### Searching crystals that contain gallium for a given band gap

We look among 10 crystals that contain gallium for one whose band gap is 2.72 eV, to within 0.10 eV. Each candidate is calculated separately with PW91 in FLEUR. Before these calculations, the structures had been relaxed with PBEsol. Each candidate with its mean atomic mass, which we already have:

```
candidate   structure  mean atomic mass (u)
YAl2GaO6          R32                  30.9
Ga2InCuO4       P-6m2                  47.7
AlGaSbAs          R3m                  73.3
GaInAs2          P3m1                  83.6
GaInAsP    I2_12_12_1                  72.6
ScZnGaO4          R3m                  34.9
GaAlN2           P3m1                  31.2
LaGaInPd         Cmmm                 107.5
GaAlAs2          P3m1                  61.6
GaInN2           R-3m                  53.1
```

For crystals that contain gallium, earlier results point one way: a higher mean atomic mass mostly comes with a smaller band gap. The choice of candidate follows this.

We start with GaInAsP, which gives 0.41 eV. The result is below the target, so we move to a lower mean atomic mass. YAl2GaO6 has 30.9 u and gives 2.78 eV. That settles it. This crystal is the one looked for.